# Matching a set volume per atom among crystals that contain magnesium

Using PBE+D3(BJ) in VASP 6.6.1, candidates from 11 crystals that contain magnesium are calculated one after another until one has a volume per atom of 12.779 Å³, within 0.600 Å³. Each candidate's mean atomic mass is known beforehand, as listed below.

| candidate | mean atomic mass (u) |
|---|---|
| MgCd2Sn3O6 (P4mm) | 58.4 |
| MgSO (R3) | 24.1 |
| Mg3CuCl8 (P2/m) | 35.0 |
| MgF2 (R-3m) | 20.8 |
| MgSe (wurtzite) | 51.6 |
| MgSn5O6 (Cm) | 59.5 |
| MgZnO2 (Pm) | 30.4 |
| Mg2GeSnN4 (Pc) | 37.0 |
| Mg3Zn2CdSe3S3 (P31m) | 54.1 |
| MgSiI2O2 (Pmm2) | 56.4 |
| MgHgBr2Cl2 (Cm) | 75.9 |

Earlier results show a pattern for crystals that contain magnesium. Those with a higher mean atomic mass mostly also have a larger volume per atom, which guides the next pick.

The search starts with MgHgBr2Cl2, which gives 26.327 Å³.

The result exceeds the target, so the search moves to a lower mean atomic mass: Mg3CuCl8 (35.0 u) yields 21.478 Å³.

Above the target. A lower mean atomic mass is tried with MgF2 (20.8 u), which gives 11.404 Å³.

A linear estimate gives a mean atomic mass of about 22.7 u. The closest remaining candidate is MgSO, at 24.1 u, with 13.272 Å³.

Target met: MgSO gives 13.272 Å³, after four runs.